Screen of single layers by in-plane Young's modulus

This section looks for a crystal among 11 single layers whose in-plane Young's modulus is 48 N/m, within 3 N/m. Candidates are calculated one after another with PBE+D3(BJ) in CP2K.

Listed below is the mean nearest-neighbour distance of the candidates, as found in earlier calculations.

| candidate | mean nearest-neighbour distance (Å) |
|---|---|
| GeSnC2 | 1.921 |
| Bi2Te3 | 3.110 |
| Bi2Se3 | 2.914 |
| BN | 1.449 |
| SiPbAs2 | 2.465 |
| InSe | 2.670 |
| Bi2S3 | 2.795 |
| BP | 1.848 |
| SnC | 2.077 |
| BiSbSe3 | 2.872 |
| BAs | 1.952 |

Earlier results for single layers show that those with a larger mean nearest-neighbour distance mostly have a lower in-plane Young's modulus. This guides the choice of candidates.

A first calculation for SnC yields an in-plane Young's modulus of 100 N/m. That is too high, so a crystal with a larger mean nearest-neighbour distance comes next: SiPbAs2, with 2.465 Å. It gives 61 N/m. The last two results, joined by a straight line, point to a mean nearest-neighbour distance near 2.594 Å. Next is InSe, whose mean nearest-neighbour distance of 2.670 Å is the closest remaining. The result is 50 N/m. Here the search is complete. This is the crystal that matches 48 N/m.